At which share of Fe replaced by Al does the lattice parameter a of FeCo (CsCl type) reach 2.823 Å, within 0.001 Å? This is determined here through PBEsol calculations in VASP 6.6.1. Results can be obtained at 0, 33.3, 66.7 and 100 %. Intermediate or additional settings are not available.

Starting at 0 %, the value obtained is 2.797 Å. An extreme setting was used for the first run, and the resulting value fell short of the target. The remaining settings all lie on one side of it. Of these, 33.3 % came next and gave 2.809 Å. From the last two runs, a linear estimate puts the target at approximately 72 %. The nearest setting that can be used is 66.7 %, which gives 2.815 Å. Because the previous step fell short, the search proceeds further, to 100 %. The value obtained is 2.823 Å. The search is complete after four runs: 100 % gives 2.823 Å, meeting the target.